Consider LaPb3 (Cu3Au type). Calculations with PET-OMAD-S in UPET 0.3.1 are used to find the share of Pb replaced by Sn at which its longitudinal speed of sound equals 2.57 km/s, to within 0.05 km/s. We are restricted to the settings 0, 33.3, 66.7 and 100 %, and no other runs can be performed.

A first calculation at 0 % yields 2.29 km/s. The first run sat at the very edge of the available settings, and its value came out too low. That leaves only one direction in which to move, so the next run uses 33.3 %. The result is 2.55 km/s. This is within the tolerance of the target, so the search ends here.